Which of 8 crystals that contain sulfur has a band gap of 1.313 eV, within 0.070 eV? The band gap is calculated with BLYP in SIESTA 5.4.2, one candidate at a time. Before these calculations, each structure was relaxed with LDA. The mean atomic mass of each candidate is already known:

| candidate | structure | mean atomic mass (u) |
|---|---|---|
| MgZnCd4Se3S3 | Pm | 72.70 |
| IrWS | Pmn2_1 | 136.04 |
| IrAsS | Pmn2_1 | 99.73 |
| MgZnCd4SeS5 | Pm | 64.88 |
| IrBiS | Pmn2_1 | 144.42 |
| IrPS | Pmn2_1 | 85.08 |
| MgZnCd4S6 | Pm | 60.97 |
| MgZnCd4Se5S | Pm | 80.52 |

Earlier results for crystals that contain sulfur show that a higher mean atomic mass mostly goes with a smaller band gap. This guides the choice of candidates.

Starting with MgZnCd4Se5S gives a band gap of 1.154 eV. The value lies below the target, so MgZnCd4Se3S3 is chosen for its lower mean atomic mass, 72.70 u. It yields 1.349 eV. That is close enough to the target, and this crystal is the one looked for.